Finding the biaxial strain in the (0001) plane that gives ScGa2InO6 (R3) a target density

For ScGa2InO6 (R3), we search for the biaxial strain in the (0001) plane that gives a density of 5.91 g/cm³ within 0.01 g/cm³, using MACE-MPA-0+D3(BJ) in MACE. For this question, the data set offers runs at 0, +1, +2 and +3 % and nowhere else.

The first run, at 0 %, gives 5.98 g/cm³. The current value is too high, and stretching a crystal usually lowers its density. The search therefore continues with +2 %, where it finds 5.85 g/cm³. A straight line through the last two runs reaches the target at about +1.1 %. The nearest available setting is +1 %, which gives 5.91 g/cm³. This lies within the tolerance, so the search stops.